The aim is to find the biaxial strain in the (001) plane at which Al2Ga2SiO8 (C2/m) has a volume per atom of 9.76 Å³, to within 0.02 Å³. Calculations use PET-MAD-S 1.6 in UPET 0.3.1. The setting can take the values -1.6, -0.8, 0, +0.8 and +1.6 %, and runs at intermediate settings are not possible.

Starting from 0 %, the calculation returns 9.88 Å³.

The value so far is too high. Since stretching a crystal usually gives it more volume, the next run moves to -1.6 %. It gives 9.64 Å³.

From the last two runs, a linear estimate gives -0.80 %. At -0.8 %, the closest available setting, the result is 9.75 Å³.

This is within the tolerance, so the search stops here.